## Which of the crystals of three elements has the desired mean nearest-neighbour distance?

Out of 10 crystals of three elements, we look for a crystal whose mean nearest-neighbour distance comes to 2.23 Å, allowing 0.04 Å. Its mean nearest-neighbour distance is computed candidate by candidate with LDA in the unnamed code.

Each candidate's mean atomic mass, known beforehand, appears in the table that follows.

| candidate | structure | mean atomic mass (u) |
|---|---|---|
| Mg4Sb2Se | P4/mmm | 59.96 |
| AlB2N3 | Fmm2 | 15.10 |
| W2SeS3 | P3m1 | 90.47 |
| V3Fe3Co2 | P-4m2 | 54.78 |
| ZrSiO4 | I4_1/amd | 30.55 |
| WMoO4 | Cmmm | 57.30 |
| Sc3InN4 | Pmmm | 38.21 |
| Al2CuIr | Cmmm | 77.43 |
| HgPbS2 | R-3m | 117.98 |
| Co7W3Mo3 | R3m | 96.30 |

Among crystals of three elements, a higher mean atomic mass has mostly gone together with a larger mean nearest-neighbour distance in earlier results, and the search uses this to decide which candidate to try. For the first candidate, Co7W3Mo3, the mean nearest-neighbour distance is found to be 2.43 Å. Being above the target, the result points toward a lower mean atomic mass, so we calculate Al2CuIr (77.43 u) and find 2.51 Å. The calculation for Al2CuIr goes against the rule of thumb, since the result moved away from the target. Other factors besides the mean atomic mass matter, but we continue the search. Since the value lies above the target, we turn to a crystal with a lower mean atomic mass, namely V3Fe3Co2 with 54.78 u, and obtain 2.40 Å. The linear estimate based on the two most recent results is a mean atomic mass of about 19.78 u. AlB2N3 comes closest among the remaining crystals, at 15.10 u, and gives 1.50 Å. If the last two results are joined by a straight line, the target falls at a mean atomic mass of about 47.28 u. The nearest candidate still available is Sc3InN4, at 38.21 u, with a result of 2.22 Å. This crystal is therefore the one the search was looking for.